**Data for ZnSnAsP (I2_12_12_1): in-plane stress against biaxial strain in the (001) plane**

The biaxial strain in the (001) plane at which the in-plane stress of ZnSnAsP (I2_12_12_1) comes to −1.333 GPa, within 0.200 GPa, is sought. Calculations were performed with PBE in VASP. No settings other than -2, -1, +1 and +2 % were considered in the calculations.

At −2 %, the first run yields −1.975 GPa. The next run used −1 %, which gave −0.954 GPa. This setting was chosen on the side indicated by physics, since more stretching needs more tensile stress and the preceding value was too low. The closest result, −0.954 GPa, was obtained with −1 %, but it lies outside the tolerance, as does the result for the other neighbouring setting. Of the two settings, −2 % and −1 %, neither reaches −1.333 GPa, which lies between their results. Linear interpolation gives about −1.4 %.